We want the biaxial strain in the (010) plane at which the in-plane stress of GaAlN2 (Cm) comes to 7.012 GPa, give or take 0.800 GPa. Calculations with PBE in VASP should tell us. We can run the calculations at -2, -1, +1 and +2 % and at no other settings.

Our first run is at −1 %. It comes out at −3.838 GPa.

So far the result is too low. We know that more stretching needs more tensile stress, so that points to +2 % as the next setting. It gives 7.425 GPa.

Close enough to the target of 7.012 GPa, so we are done after two runs.

An interpolation between the runs gives about +1.89 % as the setting for exactly 7.012 GPa.